For CuAgHgGeS4 (I-4), we want the strain along [100] under uniaxial stress at which its volume per atom equals 21.544 Å³ within 0.009 Å³. Runs with HSE06 in VASP settle this. Only the settings -3, -2, -1 and 0 % were available for the calculations.

Starting with 0 %, we get 21.651 Å³.

The value so far is too high. Since stretching a crystal usually gives it more volume, the next setting should lie on the side that corrects this, so we try -2 %, which gives 21.563 Å³.

That moved in the right direction, though not far enough. The next run is further on, at -3 %, with 21.519 Å³.

The results for -3 % and -2 %, two neighbouring settings, bracket the target of 21.544 Å³, but each lies outside the tolerance. The nearest is the one for -2 %, which gives 21.563 Å³. A straight line between the two results crosses the target at about -2.4 %.

The table below lists all the runs described above, in the order in which they were made.

| strain (%) | volume per atom (Å³) |
|---|---|
| 0 | 21.651 |
| -2 | 21.563 |
| -3 | 21.519 |